A sequence of runs with PBE in GPAW is carried out to identify the share of Si replaced by Al at which the lattice parameter a of Si4GeC3 (P-43m) equals 4.6965 Å within 0.0020 Å. The settings considered here are restricted to 0, 6.25, 12.5 and 25 %.

Starting at 25 %, the calculation gives 4.7299 Å. Since the result at the outermost setting already exceeded the target, only settings on one side were left. The calculation was then repeated with 12.5 %, which gave 4.7138 Å. The previous step fell short in the right direction. The next run is therefore made at 6.25 %, giving 4.7052 Å. The change was in the correct direction but insufficient. A run further on, at 0 %, yields 4.6962 Å. This lies within the tolerance, and the search was concluded after four runs.